At which biaxial strain in the (0001) plane does the mean nearest-neighbour distance of WSeS (P-6m2) reach 2.4536 Å, within 0.0008 Å? PET-MAD-S 1.6+D3(BJ) calculations in UPET 0.3.1 are used to find out. Runs are restricted to -2.4, -1.6, -0.8 and 0 %, with no intermediate settings possible.

We start at 0 % and obtain 2.4593 Å. The value so far is too high. Since stretching a crystal usually moves its atoms apart, the next run uses -1.6 %, which gives 2.4481 Å. The last two runs, joined by a straight line, point to about -0.81 %. At -0.8 %, the nearest setting available, the result is 2.4536 Å. This is within the tolerance, so the search ends after three runs.

For reference, the full sequence of runs is tabulated below.

| strain (%) | mean nearest-neighbour distance (Å) |
|---|---|
| 0 | 2.4593 |
| -1.6 | 2.4481 |
| -0.8 | 2.4536 |